Which of 9 crystals that contain cadmium has a shear modulus of 14.3 GPa, within 0.3 GPa? The shear modulus is calculated with PBE in VASP for one candidate at a time.

Earlier calculations provide the formation energy for every candidate, as collected in the following table.

| candidate | structure | formation energy (eV/atom) |
|---|---|---|
| Li3Cd | Cu3Au type | -0.1743 |
| CdHg4Te5 | I-4m2 | -0.2185 |
| Li2LaCd | Heusler | -0.1022 |
| Zn2CdHg3S6 | P3m1 | -0.4011 |
| ZnCd3Te4 | P3m1 | -0.4404 |
| LiCdF3 | cubic perovskite | -2.1138 |
| ZnCd2Te3 | I-4m2 | -0.4480 |
| Li2CdSiTe4 | I-4 | -0.5304 |
| MnCdS2 | P-3m1 | -0.4670 |

Earlier results for crystals that contain cadmium show that those with a higher formation energy mostly have a lower shear modulus, which guides the choice among these candidates.

For CdHg4Te5, the first candidate, the result is 12.9 GPa.

That is too low, so a crystal with a lower formation energy comes next: ZnCd3Te4, whose formation energy is -0.4404 eV/atom. It gives 14.4 GPa.

Since this is within the tolerance of the target value, this crystal is the one that was looked for, found after two runs.